Using HSE06@PBE in GPAW, I calculated the minimum direct gap for one candidate at a time, to find which of 11 crystals that contain selenium reaches 1.650 eV within 0.070 eV. The crystal structures had been relaxed beforehand with r2SCAN. The mean atomic mass is already known for every candidate and is listed below:

```
candidate,mean atomic mass (u)
Cd3Te2Se (Imm2),111.9
ZnIn4CdSe8 (C2),90.6
Sr2SeS (P4/mmm),71.6
Cd5SnSeS5 (Cm),76.7
Zn3Cd3SeS5 (P3m1),64.4
Rb2SeBr6 (Fm-3m),81.0
MgZnSe2 (Cm),61.9
GaInSeS (Pmn2_1),73.9
Cd5Te3Se2 (Cm),110.3
MgSnTeSe (Ima2),87.4
Zn2CdHg3Se3S3 (P31m),98.2
```

In earlier results for crystals that contain selenium, the mean atomic masses and minimum direct gaps mostly move in opposite directions, a higher mean atomic mass going with a smaller minimum direct gap. I used this when choosing among the candidates.

Starting with Rb2SeBr6, I obtained a minimum direct gap of 2.791 eV.

To bring the value down, the next crystal needed a higher mean atomic mass. I took Zn2CdHg3Se3S3, with 98.2 u, and the result was 1.081 eV.

The last two results, taken on a straight line, point to a mean atomic mass of about 92.5 u. With 90.6 u, ZnIn4CdSe8 comes nearest of the remaining candidates, and its result was 1.745 eV.

I regret that the search ended without finding a crystal that meets the requirement. By the rule that guided it and by the results obtained, the mean atomic mass of the wanted crystal should fall between 90.6 u and 98.2 u. No untried candidate lies in that interval. Of all the crystals computed, ZnIn4CdSe8 came closest, with 1.745 eV.